This search looked for a crystal among 16 films with (100) faces that contain arsenic with an electron affinity of 3.99 eV, within 0.05 eV. The electron affinity was computed one candidate at a time, with r2SCAN in GPAW.

The following table gives the band gap of the candidates, which had been calculated earlier.

| candidate | crystal structure | film | band gap (eV) |
|---|---|---|---|
| In3SbAsP(100) | Imm2 | 10.9 Å | 0.778 |
| AlGa2As3(100) | Imm2 | 6.0 Å | 0.594 |
| AlGa4As5(100) | Imm2 | 6.0 Å | 0.579 |
| Al3As2P(100) | I-4m2 | 8.0 Å | 1.563 |
| GaIn4As5(100) | I-4 | 19.0 Å | 0.964 |
| Al2GaAs3(100) | Imm2 | 12.1 Å | 1.367 |
| Al2GaSbAs2(100) | I-4m2 | 6.3 Å | 0.269 |
| AlGa2Sb2As(100) | Imm2 | 4.3 Å | 1.093 |
| Al2CuAsSe2(100) | I-4m2 | 3.9 Å | 1.210 |
| In3SbAs2(100) | I-4m2 | 8.8 Å | 0.922 |
| GaAlAs2(100) | Pmn2_1 | 4.0 Å | 2.123 |
| Ga2InSbAs2(100) | Imm2 | 4.2 Å | 1.580 |
| AlInAsP(100) | Pmn2_1 | 10.2 Å | 1.427 |
| Al2B3As5(100) | C2 | 12.4 Å | 1.046 |
| Al2InSbAs2(100) | Imm2 | 8.4 Å | 1.169 |
| In2AsN(100) | Pmn2_1 | 3.9 Å | 1.805 |

The choice was guided by earlier results for films with (100) faces that contain arsenic, in which a larger band gap was mostly found together with a smaller electron affinity. First, In2AsN(100) was calculated, giving an electron affinity of 3.52 eV. The value was too low. The next candidate therefore had a smaller band gap: Al2CuAsSe2(100), with 1.210 eV, which gave 3.69 eV. To bring the value up, a candidate with a smaller band gap was needed. The choice was In3SbAs2(100), at 0.922 eV, and its result was 3.98 eV. This matched the target of 3.99 eV, and the search was stopped.